At which biaxial strain in the (001) plane does the mean nearest-neighbour distance of Hf4Ti4Si5 (Cmmm) come to 2.6422 Å, within 0.0006 Å? This question is answered here with PBE calculations in VASP 6.6.1. Only the settings -1.5, 0, +1.5 and +3 % were available for the runs.

I started with a run at 0 %, which gives 2.6403 Å. Physics gives a clear hint here: stretching a crystal usually moves its atoms apart. With the value too low, the next setting to try was +1.5 %, and it produced 2.6435 Å. Neither 0 % nor +1.5 % meets the tolerance, although the target of 2.6422 Å lies between their results and the two settings are neighbours. The closest result is 2.6435 Å, from +1.5 %. Drawing a straight line between both results gives about +0.9 % for the target.